Our target is a lattice parameter b of 5.751 Å for WMoTeS3 (single layer), with a tolerance of 0.010 Å. The quantity to vary is the share of S replaced by Se. Calculations are done with PBEsol in VASP. Runs are possible only at the settings 0, 33.3, 66.7 and 100 %.

Step 1: run at 33.3 %. The value is 5.632 Å. The value falls short of the target. We do not yet know the direction of change, so a second run is made at 100 %. The result is 5.748 Å. The result agrees with the target 5.751 Å within the tolerance. We stop after two runs.